To find which of 13 crystals of three elements has a minimum direct gap of 1.475 eV within 0.070 eV, calculations with PBE in GPAW were carried out candidate by candidate. The geometries were taken from an earlier relaxation with rev-vdW-DF2. The following table gives the known mean atomic mass of every candidate.

```
candidate         mean atomic mass (u)
WMo3O12 (Cm)                     41.48
HfGeTe4 (Cmc2_1)                126.92
Sc4PbTe7 (P-3m1)                106.69
SrGeS2 (Pmc2_1)                  56.09
WMoTe4 (Pmma)                   131.70
HfPbO3 (P4mm)                    86.74
Sn2SeS (Pmn2_1)                  87.11
GeSnO2 (Cmc2_1)                  55.83
LiAsO2 (P4mm)                    28.46
MgPbS2 (P3m1)                    73.91
PbSnS2 (P4mm)                    97.51
WMoS4 (P-6m2)                    68.01
ZnPtO2 (P4/nmm)                  73.11
```

The selection was guided by earlier results for crystals of three elements, in which a higher mean atomic mass is mostly accompanied by a smaller minimum direct gap.

First, Sc4PbTe7 was calculated, yielding a minimum direct gap of 0.887 eV. As the value fell short of the target, Sn2SeS, whose mean atomic mass is lower at 87.11 u, was calculated next and gave 0.788 eV. Contrary to expectation, the result for Sn2SeS lies further from the target, so the mean atomic mass alone is not decisive. Further candidates were then calculated. A crystal with a lower mean atomic mass was needed after this low value, and GeSnO2, at 55.83 u, was calculated, giving 2.098 eV. By a linear estimate from the two latest results, the target corresponds to a mean atomic mass of about 70.71 u. The closest remaining candidate, ZnPtO2 at 73.11 u, yielded 0.779 eV. Drawing a straight line through the last two results gives a mean atomic mass of about 63.99 u. Calculation of WMoS4, the nearest remaining candidate at 68.01 u, yielded 1.487 eV. With this, the sought crystal was found after five runs in total.